In this example we had 8 crystals that contain yttrium and wanted to find one with a Fermi velocity of 6.14 ×10⁵ m/s, within 0.10 ×10⁵ m/s. We calculated the Fermi velocity with WC in SIESTA, one candidate at a time.

We began by looking up the mean nearest-neighbour distance of each candidate, which earlier calculations had already provided. These values are collected here.

| candidate | mean nearest-neighbour distance (Å) |
|---|---|
| YAg (CsCl type) | 3.0945 |
| YZrHf2 (Pmm2) | 3.1462 |
| YPd3 (Cu3Au type) | 2.8744 |
| YC2 (I4/mmm) | 1.6952 |
| YZn (CsCl type) | 3.0418 |
| YB2 (P6/mmm) | 2.1618 |
| YTl (CsCl type) | 3.2437 |
| YHg (CsCl type) | 3.1504 |

Among crystals that contain yttrium, a larger mean nearest-neighbour distance had mostly gone together with a lower Fermi velocity in earlier results. This pattern helped us decide which candidate to try.

1. We began with YTl and obtained a Fermi velocity of 3.83 ×10⁵ m/s.
2. The last value was too low, so we looked for a smaller mean nearest-neighbour distance. With 2.8744 Å, YPd3 fit, and it gave 4.38 ×10⁵ m/s.
3. Since the value was too low, the next candidate needed a smaller mean nearest-neighbour distance. We took YB2 (2.1618 Å), which gave 6.15 ×10⁵ m/s.

The value lay within the tolerance, so this crystal was the one, and the search was complete after three runs.